# Matching a required formation energy within crystals that contain aluminium

A formation energy of −0.26 eV/atom, to within 0.05 eV/atom, is sought among 12 crystals that contain aluminium. One candidate at a time is calculated with LDA in GPAW.

Earlier calculations have given the volume per atom for every candidate. These values are collected below.

```
candidate  structure  volume per atom (Å³)
Al4Ni3Pt       Im-3m                 12.18
Al3BiAs2        P3m1                 25.04
ScAlGa2N4      P-42m                 11.73
AlGaInP3        P3m1                 21.53
Al2AsP        Pmn2_1                 21.20
ScAl2BiO6      I-42m                  9.77
TiTaAl6         Cmmm                 15.22
Al6AsN5         P31m                 11.71
AlInSbN          R3m                 20.62
Al3Mo4        P6/mmm                 14.35
Al3As2P         P3m1                 21.59
Al3Ni2Rh       P-3m1                 12.02
```

In earlier results for crystals that contain aluminium, the volume per atom and the formation energy mostly rise together: a larger volume per atom is accompanied by a higher formation energy. The choice of candidates follows this trend.

1. The first crystal calculated is ScAl2BiO6, with a formation energy of −2.93 eV/atom.
2. Too low a value calls for a larger volume per atom, and Al3BiAs2, with 25.04 Å³, is calculated next, yielding −0.23 eV/atom.

The search is ended here, since this crystal is the one sought. It was found after two runs.